## Screening crystals that contain cadmium for a target band gap

The question here is which of 9 crystals that contain cadmium has a band gap of 0.8 eV, within 0.1 eV, where the band gap is calculated with GLLB-SC in GPAW 26.7.0 one candidate at a time. These calculations start from structures that had already been relaxed with r2SCAN.

Each candidate's mean atomic mass is known in advance, as shown in the following table.

| candidate | structure | mean atomic mass (u) |
|---|---|---|
| Zn2CdSeS2 | P3m1 | 64.4 |
| Cd6TeSe3S2 | Pm | 91.9 |
| Cd5Se4S | R3m | 91.0 |
| Cd4HgSe5 | P6_3mc | 104.5 |
| ZnCd3Te2Se2 | Cm | 102.0 |
| CaMg2CdSe4 | Cm | 64.6 |
| MgCd5S6 | P31m | 64.9 |
| Cd5SnSeS5 | Cm | 76.7 |
| Ba2CdS3 | Pnma | 80.5 |

Since earlier results for crystals that contain cadmium show that those with a higher mean atomic mass mostly have a smaller band gap, we let the mean atomic mass guide which candidate comes next. A first calculation for Cd6TeSe3S2 gives a band gap of 1.1 eV. The target lies below this value. The next crystal should have a higher mean atomic mass, and ZnCd3Te2Se2, at 102.0 u, is chosen. Its result is 1.1 eV. Because the result is too high, we choose Cd4HgSe5 next, whose mean atomic mass of 104.5 u is higher. Its value is 0.8 eV. With this result the search is complete, as this crystal is the one we set out to find.